Among 11 crystals that contain germanium, we looked for one with an effective hole mass of 1.415 mₑ, allowing 0.100 mₑ, and evaluated the candidates one by one with PBEsol in the unnamed code.

The band gap of every candidate is available from earlier calculations and is collected here.

| candidate | structure | band gap (eV) |
|---|---|---|
| Ge2SnC3 | Cm | 1.303 |
| Ge2SnC3 | Imm2 | 1.266 |
| Mg2GeO4 | P-3m1 | 3.436 |
| SiGe4SnN8 | C2/m | 1.448 |
| Sr2MnGeO6 | P-3m1 | 1.310 |
| Si3Ge11 | Cm | 0.330 |
| MgGeN2 | R-3m | 2.381 |
| GeSn3S8 | C2 | 1.859 |
| Si3Ge3N8 | Cc | 3.428 |
| Mg2SiGeAs4 | I-4 | 1.092 |
| Si3GeO8 | P2/m | 3.849 |

The choice is guided by earlier results for crystals that contain germanium, in which a larger band gap mostly came with a larger effective hole mass.

The first candidate is Mg2GeO4, whose effective hole mass comes out as 5.385 mₑ. This is too high, so we turned to a crystal with a smaller band gap: Si3Ge11, whose band gap is 0.330 eV, gives 0.077 mₑ. The last two results, taken on a straight line, call for a band gap near 1.113 eV, and the best match remaining, Mg2SiGeAs4 with 1.092 eV, gives 0.198 mₑ. Since the result is too low, we chose GeSn3S8, whose band gap is larger at 1.859 eV, and obtained 0.611 mₑ. A linear estimate from the last two results points to a band gap of about 3.352 eV. Among those left, Si3Ge3N8 (3.428 eV) is closest, with a result of 1.477 mₑ. The result falls within the tolerance, so this is the crystal the search was looking for.